# Thickness of a film with (100) faces required for a target minimum direct gap in WO3 (P4/ncc)

At which thickness of a film with (100) faces does the minimum direct gap of WO3 (P4/ncc) come to 1.843 eV, within 0.080 eV? Calculations with PBEsol in VASP answer this. Only the settings 5.3, 7.9, 10.5 and 13.2 Å can be used for the calculations.

The search begins at 10.5 Å. The result is 1.497 eV.

The value is below the target. With only one run it is not yet clear which direction raises it, so the next run is at 13.2 Å, which gives 1.122 eV.

The last step went the wrong way, so the next run is at 5.3 Å, on the other side. It gives 2.759 eV.

With the target between the results at 5.3 Å and 10.5 Å, the run at 7.9 Å comes next and gives 1.899 eV.

This meets the tolerance, and no further runs are needed.